One at a time, candidates from 8 crystals that contain zinc are calculated with PBE+D3(BJ) in VASP, until one shows a minimum direct gap of 2.087 eV within 0.040 eV. Before these calculations, the structures were relaxed with a different method, r2SCAN. Already available for all candidates is the mean atomic mass, listed here:

```
candidate   structure  mean atomic mass (u)
ZnGeP2          I-42d                 49.99
Zn2BeTeS2        Imm2                 55.25
MgZnSe2          P3m1                 61.91
ZnSiN2         Pna2_1                 30.37
ZnCd3S4            Cm                 66.36
Zn2SiO4          Pbam                 31.83
Zn4SiGe3N8         P1                 38.72
Mg4ZnCdO6          Pm                 30.92
```

Among crystals that contain zinc, a higher mean atomic mass has mostly gone with a smaller minimum direct gap in earlier results, and the search uses this as a guide.

1. The first candidate is ZnSiN2, with a minimum direct gap of 3.678 eV.
2. That is too high, so a crystal with a higher mean atomic mass comes next: MgZnSe2, whose mean atomic mass is 61.91 u. It gives 1.659 eV.
3. On a straight line through the two latest results, the target corresponds to a mean atomic mass near 55.22 u. Next is Zn2BeTeS2, the closest of those left at 55.25 u. It gives 1.481 eV.
4. The result for Zn2BeTeS2 moved away from the target, against the rule of thumb, so the mean atomic mass is not all that counts. The search continues. Since the value is too low, the search turns to a lower mean atomic mass, choosing Zn4SiGe3N8 (38.72 u). It gives 2.068 eV.

That matches the target of 2.087 eV, and the search stops with this crystal.